Target maximum zone-centre phonon frequency without LO shift: a search among crystals of space group P-6m2

Search over 14 crystals of space group P-6m2. Target maximum zone-centre phonon frequency without LO shift: 732.02 cm⁻¹ within 30.00 cm⁻¹. Each candidate is a separate PBEsol calculation in Quantum ESPRESSO.

The bulk modulus of each candidate is known from earlier calculations. The table below lists them.

| candidate | bulk modulus (GPa) |
|---|---|
| Ta2NbN3 | 354 |
| TaNbC2 | 299 |
| Ba3Te2Se | 34 |
| TiTa2CN2 | 312 |
| Ca3Te2Se | 43 |
| Ta2WCN2 | 357 |
| KSr2AsCl2 | 27 |
| Y2ScAlO6 | 172 |
| BaLiAs | 37 |
| LaYO3 | 107 |
| V2SiS2N2 | 203 |
| SiGe | 82 |
| Sr3Te2Se | 38 |
| MgZnO2 | 144 |

Among crystals of space group P-6m2, a higher bulk modulus mostly goes with a higher maximum zone-centre phonon frequency without LO shift. This is known from earlier results. The search uses it to pick candidates.

Candidate 1 is Sr3Te2Se. The calculated maximum zone-centre phonon frequency without LO shift is 172.23 cm⁻¹. The value is too low, so the search moves to a higher bulk modulus. TiTa2CN2 has 312 GPa, and its result is 686.46 cm⁻¹. Linear estimate: bulk modulus about 336 GPa. Closest left: Ta2NbN3, at 354 GPa. Value: 628.05 cm⁻¹. Unexpected: Ta2NbN3 ends up further from the target. The bulk modulus is not the whole story. The search continues. Since the result is too low, we turn to Ta2WCN2, which has a higher bulk modulus (357 GPa). It gives 714.28 cm⁻¹. This crystal fits. The search is complete after four runs.